### Finding the pressure that gives AlB5N6 (Amm2) a target minimum direct gap

The task is to find the pressure that gives AlB5N6 (Amm2) a minimum direct gap of 2.523 eV, to within 0.020 eV. The runs use PBE in SIESTA 5.4.2. A relaxation with rev-vdW-DF2 preceded these calculations and fixed the structures. Calculations are available only at the following settings: 0, 2, 4 and 8 GPa.

The search begins at 0 GPa, with a result of 2.957 eV. Starting at an extreme setting gave a value above the target. The remaining candidates therefore all lie on one side, and 4 GPa is tried next. The result is 2.738 eV. Drawing a straight line through the last two results puts the target near 7.9 GPa. At the nearest setting, 8 GPa, the result is 2.527 eV. The result is close enough to the target of 2.523 eV, and the search stops here.